For ZrSO (P4/nmm), I searched for the strain along [110] under uniaxial stress that sets its minimum direct gap to 0.63 eV, within 0.01 eV, using PBEsol in VASP 6.6.1. Only the following settings could be computed: 0, +1, +2 and +3 %.

My first run, at 0 %, gives 0.60 eV. Because I had started at an extreme setting and fallen short, there was only one direction left to go. I moved to +2 % and obtained 0.66 eV. Fitting a straight line to the last two runs points to about +1.0 %. The nearest setting, +1 %, gives 0.63 eV. This falls within the tolerance, and I stopped there.

Laid out in one place, and in the order in which they were made, the runs look like this.

```
strain (%)  minimum direct gap (eV)
0                              0.60
2                              0.66
1                              0.63
```